For HfTiS4 (P-4m2), the band gap depends on the pressure. The aim is a band gap of 0.199 eV, within 0.007 eV. We calculate it with AM05 in Elk. Before these calculations, all structures were relaxed with PBE. Calculations are available only at the following settings: 0, 4, 8 and 16 GPa.

The search starts at 0 GPa, which gives 0.219 eV. The value from the first run is too high. That run used the outermost setting, so nothing lies further in that direction. We therefore turn to 8 GPa, and obtain 0.181 eV. A linear estimate from the last two results points to about 4.2 GPa. We take the closest setting, 4 GPa, and obtain 0.202 eV. The result is close enough to 0.199 eV. The search is complete after three runs.